# A target formation energy among crystals of space group Amm2 that contain phosphorus

We calculate the formation energy of 10 crystals of space group Amm2 that contain phosphorus one by one with PBEsol in GPAW until one reaches -0.524 eV/atom within 0.020 eV/atom.

Earlier calculations give the volume per atom of each candidate, as the following table lists.

```
candidate    volume per atom (Å³)
ZnCu5BiAsP2                 15.76
V2AsP                       13.87
In4As3P                     27.36
TaNbMoP3                    15.08
TaWMo2P4                    14.53
Al4SbAsP2                   23.10
Al4AsP3                     21.10
Al2In2SbP3                  24.76
Al8Sb6AsP                   27.07
Ta3W3B2P2                   13.18
```

Among crystals of space group Amm2 that contain phosphorus, a larger volume per atom mostly goes with a higher formation energy, according to earlier results. The search uses this to pick the next candidate.

The search starts at In4As3P, whose formation energy is -0.203 eV/atom. The value exceeds the target, so we move to Al4AsP3, whose volume per atom of 21.10 Å³ is smaller. It gives -0.537 eV/atom. The value lies within the tolerance, so this is the crystal in question and no further candidates need checking.